Problem: find the pressure for which the band gap of LiV4BiO12 (P-1) equals 3.17 eV within a tolerance of 0.02 eV. Calculations use PBE0 in VASP. Before the calculations, each structure was relaxed using r2SCAN. Consider only 0, 2.5, 5, 7.5 and 10 GPa, since runs at any other setting are not possible here.

A first calculation at 0 GPa gives 3.41 eV. At the outermost setting the value is too high. The remaining candidates all lie on one side, and the next is 2.5 GPa. This run gives 3.27 eV.

The line through the two most recent results meets the target at roughly 4.3 GPa. Rounded to an available setting, this is 5 GPa, giving 3.17 eV. Since this agrees with the target 3.17 eV within the tolerance, the search stops here.

The following table lists each run in turn, from first to last.

| pressure (GPa) | band gap (eV) |
|---|---|
| 0 | 3.41 |
| 2.5 | 3.27 |
| 5 | 3.17 |